Problem: which of 11 crystals of space group Amm2 has an effective electron mass of 0.49 mₑ, within 0.03 mₑ? I calculate the effective electron mass with r2SCAN in the unnamed plane-wave code, one candidate at a time. From earlier calculations, the candidates have the following band gaps.

| candidate | band gap (eV) |
|---|---|
| CsCN | 4.705 |
| RbTaO3 | 2.825 |
| AlInB2P4 | 0.661 |
| BaHf2PbO6 | 4.219 |
| GePN3 | 1.223 |
| In4SiSnO10 | 1.895 |
| BaSrZn2O4 | 2.751 |
| Sr2ZrHfO6 | 4.153 |
| SrTi2SnO6 | 1.983 |
| BaCaSn2O6 | 1.962 |
| AlGa3SbAsP2 | 0.808 |

In earlier results for crystals of space group Amm2, the effective electron mass is mostly larger when the band gap is larger. This tells me which candidate to try.

For SrTi2SnO6, my first candidate, I obtain 0.90 mₑ.

The result is above the target. Next I try AlInB2P4, whose band gap is smaller (0.661 eV), and obtain 0.51 mₑ.

This is the crystal I was looking for, found after two runs.